Looking for the pressure that gives GaAl3N4 (Pm-3m) a band gap of 1.87 eV (within 0.02 eV). Using PBEsol in Quantum ESPRESSO 7.5. Settings are limited to 0, 4, 8 and 16 GPa. Other values cannot be run.

At 0 GPa the value is 1.77 eV. Too low at the first run, which sat at the edge of the settings. So we can only go one way. The next run uses 8 GPa. Result: 1.99 eV. A line through the last two points hits the target near 3.6 GPa. Closest option is 4 GPa. Got 1.88 eV. Target met. 4 GPa gives 1.88 eV. Total: three runs.